This experiment determines, with r2SCAN in VASP 6.6.1, the biaxial strain in the (001) plane at which Mg2GeO4 (I-42d) has an in-plane stress within 0.40 GPa of 4.12 GPa. Calculations can be carried out at the following settings only: -3, -1.5, +1.5 and +3 %.

Run 1, at -1.5 %, gives -1.75 GPa. At this stage the result is too low, and more stretching needs more tensile stress. Setting +1.5 % is therefore run next. It gives 1.99 GPa. Estimate (straight line through the last two runs): about +3.2 %. Next run at +3 %, nearest available. Result: 4.09 GPa. The result agrees with the target of 4.12 GPa to within the tolerance, so the search is complete after three runs.

For reference, the complete set of runs is given below in the order of execution.

| strain (%) | in-plane stress (GPa) |
|---|---|
| -1.5 | -1.75 |
| 1.5 | 1.99 |
| 3 | 4.09 |